**Worked example: tuning the longitudinal speed of sound of CdTe (zinc blende) through the share of Cd replaced by Zn**

Using VASP 6.6.1 and LDA, we search for the share of Cd replaced by Zn at which CdTe (zinc blende) reaches a longitudinal speed of sound of 3.930 km/s within 0.030 km/s. Calculations are available only at the following settings: 0, 25, 50, 75 and 100 %.

The first run, at 75 %, gives 3.728 km/s.

One run cannot show whether to increase or decrease the setting, and the value is too low. At 100 % we obtain 3.921 km/s.

Here the result meets the target within the tolerance, and the search is complete after two runs.